The task is to pick, from 14 films that contain tungsten, the one whose density of states near the Fermi level is 0.42 states/eV per atom within 0.03 states/eV per atom. We work through the candidates one by one, using PBEsol in the unnamed plane-wave code.

Here is the mean nearest-neighbour distance for each candidate, as found in earlier calculations.

| candidate | crystal structure | film | mean nearest-neighbour distance (Å) |
|---|---|---|---|
| W2C(010) | Pbcn | 6.0 Å | 2.07 |
| WP2(010) | C2/m | 6.3 Å | 2.37 |
| Rh2WO6(001) | P4_2/mnm | 9.0 Å | 1.91 |
| W2SiGe(11-20) | P-6m2 | 9.4 Å | 2.50 |
| Ni5Pt2W3(110) | – | 9 Å, Pt at the surface | 2.55 |
| WSiC2(11-20) | R3m | 4.6 Å | 1.87 |
| VW3(010) | Cmmm | 6.7 Å | 2.64 |
| MnW(010) | Cmm2 | 6.4 Å | 2.50 |
| Nb2W(001) | I4/mmm | 14.6 Å | 2.74 |
| Zr3VW2C6(11-20) | – | 9 Å, V at the surface | 2.11 |
| Ta10CoRuW8(110) | – | 9 Å, Co at the surface | 2.67 |
| AlWO4(001) | P2_1/c | 10.0 Å | 1.86 |
| NbW8(100) | I4/mmm | 14.3 Å | 2.68 |
| TaWMo(100) | – | 8 Å, Mo at the surface | 2.60 |

Earlier results tell us something helpful about films that contain tungsten: those with a larger mean nearest-neighbour distance mostly have a higher density of states near the Fermi level. We let this guide the search.

1. The first candidate is NbW8(100), and its density of states near the Fermi level comes out as 0.75 states/eV per atom.
2. Too high. The next candidate should have a smaller mean nearest-neighbour distance, so we take WP2(010), at 2.37 Å, and get 0.58 states/eV per atom.
3. From a linear estimate through the last two points, the target lay near a mean nearest-neighbour distance of 2.08 Å. The nearest candidate left was W2C(010), with 2.07 Å. Its result was 0.65 states/eV per atom.
4. With W2C(010), the search moved away from the target despite the rule of thumb. The mean nearest-neighbour distance does not decide everything, and we continue. We are above the target, so we go to AlWO4(001), whose mean nearest-neighbour distance of 1.86 Å is smaller. This gives 0.44 states/eV per atom.

This is within the tolerance of the target, so this crystal is the one we were looking for.